Tuning the pressure of Bi (diamond) by changing the volume per atom

In this example, the question is at which volume per atom the pressure of Bi (diamond) reaches 1.4 GPa, within 0.5 GPa. To answer it, we run calculations with r2SCAN in the unnamed plane-wave code. Before you choose, check which settings are available. The calculations exist only for 39.217, 41.686, 43.581, 45.476, 46.176, 47.37, 49.265, 51.16 and 53.055 Å³.

Starting at 47.37 Å³, the result is 0.0 GPa. So far the value is too low. Since a smaller volume means a higher pressure, the next setting should lie on the side this points to, so we try 45.476 Å³. It gives 1.4 GPa. We are now within the tolerance, which ends the search after two runs.